Among films that contain titanium, one with the right work function

The goal is a crystal with a work function of 3.166 eV, within 0.040 eV, from a pool of 8 films that contain titanium. Calculations with r2SCAN+D3(BJ), run in the unnamed plane-wave code, check the candidates one by one.

Each candidate's mean nearest-neighbour distance has been calculated before. The values are as follows.

<table>
<tr><th>candidate</th><th>crystal structure</th><th>film</th><th>mean nearest-neighbour distance (Å)</th></tr>
<tr><td>TiV2C2(11-20)</td><td>R-3m</td><td>5.9 Å</td><td>1.95</td></tr>
<tr><td>Ti2AlO5(001)</td><td>Cmcm</td><td>19.3 Å</td><td>1.86</td></tr>
<tr><td>ZrTiSi2(010)</td><td>Pmn2_1</td><td>20.1 Å</td><td>2.51</td></tr>
<tr><td>Ti6NO2(11-20)</td><td>P-31m</td><td>5.1 Å</td><td>2.00</td></tr>
<tr><td>TiSi2(001)</td><td>Fddd</td><td>10.6 Å</td><td>2.51</td></tr>
<tr><td>TiMoN(110)</td><td>I4_1md</td><td>4.4 Å</td><td>1.95</td></tr>
<tr><td>TiAlCu2(110)</td><td>Heusler</td><td>4.2 Å</td><td>2.53</td></tr>
<tr><td>Ti4Al5Ag(110)</td><td>P4/mmm</td><td>8.0 Å</td><td>2.75</td></tr>
</table>

A pattern from earlier results for films that contain titanium helps here: those whose mean nearest-neighbour distance is larger mostly have a work function that is larger.

Calculated first, Ti4Al5Ag(110) yields a work function of 4.228 eV. Since the result is too high, the search turns to Ti6NO2(11-20), whose mean nearest-neighbour distance is smaller at 2.00 Å. Its result is 3.459 eV. That is too high, so the next candidate should have a smaller mean nearest-neighbour distance: Ti2AlO5(001), at 1.86 Å. It gives 3.167 eV. The value lies within the tolerance, which makes this crystal the answer to the search.